This search determines the biaxial strain in the (0001) plane that gives InN (wurtzite) a Young's modulus of 142.2 GPa within 0.4 GPa. Each run is a PBEsol calculation in Quantum ESPRESSO. Results can be obtained for 0, +1.5, +3 and +4.5 %, and for no setting in between or beyond.

The first run, at +3 %, gives 139.3 GPa.
The value is too low. A single run gives no direction, so a second run follows at +4.5 %, giving 134.1 GPa.
From a straight line through the two latest points, the target lies at about +2.2 %. At +1.5 %, the nearest setting, the result is 142.4 GPa.
The value falls inside the tolerance, which ends the search.